Which of 10 crystals of space group Pmmm has a net spin moment per atom of 1.25 μB, within 0.05 μB? The net spin moment per atom is calculated with r2SCAN in VASP, one candidate at a time. The following table lists the volume per atom of the candidates. All values come from earlier calculations.

| candidate | volume per atom (Å³) |
|---|---|
| HfTi2MoO8 | 11.24 |
| CaMnO2 | 12.37 |
| HfTi2TaO8 | 11.39 |
| Nb3VO8 | 11.52 |
| Ti2NbVO8 | 10.72 |
| MnCoPdPt | 14.08 |
| TiTaNb2O8 | 11.56 |
| Mn2Zn4FePt | 13.79 |
| Hf2TiWO8 | 11.78 |
| Ti2TaVO8 | 10.77 |

Earlier work on crystals of space group Pmmm shows a trend. A larger volume per atom mostly comes with a larger net spin moment per atom. The next candidate is chosen with this in mind.

First comes HfTi2TaO8. Its result is 0.07 μB. This is too low. So a crystal with a larger volume per atom is next: Mn2Zn4FePt, with a volume per atom of 13.79 Å³. It gives 1.23 μB. This crystal meets the target of 1.25 μB. No more candidates need testing.